**Search over biaxial strain in the (111) plane for a target in-plane stress of Sr (bcc)**

At which biaxial strain in the (111) plane does the in-plane stress of Sr (bcc) reach 0.393 GPa, within 0.040 GPa? Calculations with r2SCAN in GPAW are used to find it. The choice of setting is restricted to -1.5, -0.75, +0.75 and +1.5 %.

The first run, at -0.75 %, gives -0.219 GPa. The search moves to +1.5 %, because the value is too low and more stretching needs more tensile stress. At +1.5 % the result is 0.382 GPa. This is within the tolerance, and the search ends after two runs.